The density of B2PN (P3m1) depends on the share of P replaced by Sb. We look for the setting that gives 4.2 g/cm³, within 0.1 g/cm³. Each run uses PET-OMAD-S in UPET 0.3.1. Only a fixed set of settings is available: 0, 33.3, 66.7 and 100 %.

We begin with 66.7 %. This gives 5.0 g/cm³.

Too high. To find the direction we need a second point. At 100 % the result is 5.6 g/cm³.

We draw a straight line through the last two results. It hits the target near 22 %. We run at 33.3 %, the closest setting, and get 4.2 g/cm³.

This meets the target of 4.2 g/cm³. The search ends.